### Search over share of B replaced by Al for a target lattice parameter a in BP (zinc blende)

This search looks for the share of B replaced by Al at which BP (zinc blende) has a lattice parameter a of 4.579 Å, within 0.050 Å. Each run uses PBE in VASP 6.6.1. Runs are available only at 0, 25, 75 and 100 %.

Run one is at 100 % and gives 5.506 Å. The starting setting was the most extreme one available. Its value exceeded the target. Settings on the far side do not exist, so the search moved the other way. With 75 %, the value is 5.275 Å.

The result is closer but not yet there. A run further on, at 0 %, gives 4.546 Å. This is within the tolerance of the target, so the search stops. The runs, interpolated, reach exactly 4.579 Å at about 3.4 %.